## Searching crystals of three elements for a target density of states near the Fermi level

This search goes through 13 crystals of three elements looking for a density of states near the Fermi level of 0.21 states/eV per atom within 0.02 states/eV per atom. The density of states near the Fermi level of each candidate comes from a separate PBE+D3(BJ) calculation in GPAW. The structures used here were relaxed beforehand with PBE.

The following table gives the mean atomic mass of each candidate, known before the search starts.

\begin{tabular}{lr}
\hline
candidate & mean atomic mass (u) \\
\hline
GePb2C (P3m1) & 125 \\
Ba3Cd2Bi3 (P-4m2) & 158 \\
GaBi3Br3 (Pm-3m) & 134 \\
MgAlAg2 (Heusler) & 67 \\
CuAg2Sn (Pmm2) & 99 \\
RbHg4As3 (P4/mmm) & 139 \\
NaHg4As3 (P4/mmm) & 131 \\
CdSnTe3 (R3m) & 123 \\
Si3GeSn4 (Pm) & 79 \\
CeZnCu (Imm2) & 90 \\
Si2GeC (P3m1) & 35 \\
Si3GeC2 (I-4m2) & 30 \\
Ga4PN3 (P3m1) & 44 \\
\hline
\end{tabular}

In earlier results for crystals of three elements, the density of states near the Fermi level was mostly higher where the mean atomic mass was higher. We use that to pick the next candidate.

We start with CdSnTe3, which gives 0.56 states/eV per atom. The result is above the target. Next is CeZnCu, whose mean atomic mass is lower at 90 u, and it comes out at 2.01 states/eV per atom. The rule of thumb did not hold for CeZnCu, whose result moved away from the target. So mean atomic mass alone does not decide it. We need to come down, so we try Si3GeC2, whose mean atomic mass of 30 u is lower. The calculation gives 0.20 states/eV per atom. This crystal meets the target within the tolerance. The search took three runs in total.